Selecting from crystals that contain arsenic by density

This search looks through 13 crystals that contain arsenic for a density of 4.7 g/cm³, within 0.2 g/cm³. I ran PBE calculations in SIESTA for one candidate after another.

I list the candidates with their mean atomic mass, which was available before the search.

```
candidate          mean atomic mass (u)
GaAs (NiAs type)                     72
BiAsO4 (I4_1/a)                      58
Al4As3N (Amm2)                       43
Mg6SbAsP2 (C2/m)                     40
Ga3As2P (I-4m2)                      65
AlPbAsSe (P4/mmm)                    97
In3BAs4 (R3m)                        82
Al3AsPN (P3m1)                       33
Nb4AsP3 (Pmm2)                       67
In3As2N (Immm)                       85
Ga2AsN (P3m1)                        57
AlIn3As2P2 (Pm)                      73
MoAs (Pnma)                          85
```

To choose among the candidates, I rely on earlier results for crystals that contain arsenic, which show that those with a higher mean atomic mass mostly have a higher density. Starting candidate: AlPbAsSe, result 6.5 g/cm³. To bring the value down, I picked AlIn3As2P2, with a lower mean atomic mass (73 u), and got 4.6 g/cm³. This is the crystal the search was meant to find, and no further candidates need checking.